Using r2SCAN in the unnamed code, we calculate the net spin moment per atom of 17 films that contain nickel one at a time until one lies within 0.060 μB of 1.845 μB.

For each candidate the density of states near the Fermi level is already known from previous calculations, as shown below.

| candidate | crystal structure | film | DOS within 0.2 eV of the Fermi level (states/eV per atom) |
|---|---|---|---|
| Ni4PdPt2(11-20) | R3m | 6.6 Å | 0.71 |
| FeNi3(311) | Cu3Au type | 6.3 Å | 0.71 |
| Ti3Ni2Mo5(010) | – | 12 Å, Ni at the surface | 0.97 |
| HfCoNiSi2(100) | I-4m2 | 5.6 Å | 0.62 |
| MnNi3(311) | Cu3Au type | 6.3 Å | 0.71 |
| Ba3Ni3Cl4F14(11-20) | – | 11 Å, Cl at the surface | 0.20 |
| NbNiGe2(100) | P4/nmm | 11.0 Å | 0.57 |
| Ba3Ni3Br4F14(11-20) | – | 11 Å, Br at the surface | 0.33 |
| MnGa2Ni4W(100) | – | 8 Å, W at the surface | 0.78 |
| FeNi(110) | P4/mmm | 7.0 Å | 0.89 |
| MnGaNi2(100) | – | 8 Å, Mn at the surface | 0.56 |
| InNi3(0001) | P6_3/mmc | 10.4 Å | 0.89 |
| MnAl2Ni(110) | P4/mmm | 4.0 Å | 0.53 |
| Ni2Cu7(10-10) | P-31m | 3.7 Å | 0.41 |
| VNi4Si2Ge(100) | – | 9 Å, V at the surface | 0.44 |
| Al6Ni5Cu4Ru5(110) | – | 10 Å, Cu at the surface | 0.51 |
| MnGa2Ni4Re(100) | – | 8 Å, Re at the surface | 0.67 |

Among films that contain nickel, a higher density of states near the Fermi level has mostly gone with a larger net spin moment per atom in earlier results. The search uses this to choose candidates.

Starting with FeNi3(311), we get 1.337 μB. We need a higher value and therefore a higher density of states near the Fermi level. The next candidate, FeNi(110) (0.89 states/eV per atom), yields 1.868 μB. The result matches the target of 1.845 μB, so this is the crystal sought. The search ends after two runs.